Among 17 crystals of three elements, a crystal with a bulk modulus of 56.4 GPa, within 8.0 GPa, is sought. Candidates are calculated one after the other with PBEsol in SIESTA 5.4.2. Earlier calculations provide the volume per atom of every candidate, as shown below.

```
candidate          volume per atom (Å³)
ZnSO4 (F-43m)                    19.858
MgIn2Sn (Cmmm)                   24.728
Zn4TeSe3 (Pm-3m)                 20.013
MgMnO2 (P3m1)                    12.607
InAlN2 (R-3m)                    10.585
Zn2SeS (P4/mmm)                  17.308
Sr5AlIn4 (P4/mmm)                31.988
HgCdSe2 (P-4m2)                  28.180
AlCuAg (P3m1)                    14.601
Ti3WO8 (P2/m)                    10.584
ZnHgSe2 (Cm)                     25.975
MgZnO2 (P4/mmm)                   9.586
TiTaW2 (Pmmm)                    16.102
LiCuSi (P-62m)                   13.694
Sc3BiO6 (R3)                     12.556
Cs2SnF6 (Fm-3m)                  20.165
Na4LiH5 (I4/mmm)                 12.774
```

For crystals of three elements, it is known from earlier results that a larger volume per atom mostly goes with a lower bulk modulus. Candidates are chosen with this in mind.

A first calculation was made for Sr5AlIn4, giving 32.9 GPa. The value is too low. The search moves to a smaller volume per atom. For HgCdSe2, with 28.180 Å³, the result is 59.3 GPa. The target of 56.4 GPa is met by this crystal, so the search is ended here.